One at a time, 17 crystals that contain phosphorus are calculated with PBEsol+D3(BJ) in GPAW 26.7.0 until one shows a band gap of 0.66 eV, within 0.05 eV. All structures had first been relaxed with PBEsol.

The following table gives the known mean atomic mass of each candidate.

```
candidate,mean atomic mass (u)
Al3Ga2InP6 (Cm),43.42
AlGaSbP (P3m1),62.36
Ca4SbPO (I4mm),47.01
Al3GaB2P6 (P31m),29.84
Ga2Sb2As3P (Cm),79.84
GaInP2 (P3m1),61.62
Ga2In2Sb3P (Cm),95.67
In4Sb3P (P-4m2),106.94
Al3GaAs3P (Pm),50.80
GaP (Pa-3),50.35
Al2GaAsP2 (P3m1),43.43
GaTlAsP (P3m1),95.00
Ga3Sb2P (P3m1),80.61
Ga2InAsP2 (Imm2),65.19
Al3Ga3SbAs3P2 (Cm),58.22
AlGaAsP (Pmc2_1),50.65
GaInP2 (R3m),61.62
```

Since earlier results for crystals that contain phosphorus show a higher mean atomic mass mostly going with a smaller band gap, the candidates are chosen accordingly.

The first candidate is In4Sb3P, and its band gap comes out as 0.00 eV.

Next, because the value is too low, comes Ga2Sb2As3P, whose mean atomic mass of 79.84 u is lower. Its result is 0.00 eV.

That is too low, so a crystal with a lower mean atomic mass comes next: Al3GaAs3P, whose mean atomic mass is 50.80 u. It gives 1.19 eV.

By a linear estimate from the last two results, the target corresponds to a mean atomic mass of about 63.73 u. The closest remaining candidate, AlGaSbP at 62.36 u, gives 0.00 eV.

Linear estimation from the last two results suggests a mean atomic mass of about 55.95 u. Nearest among those left is Al3Ga3SbAs3P2, with 58.22 u, which gives 1.04 eV.

Since the result is too high, the next candidate has a higher mean atomic mass. This is GaInP2 (P3m1), at 61.62 u, and it gives 0.65 eV.

Since this is within the tolerance of the target value, this crystal is the one that was looked for, found after six runs.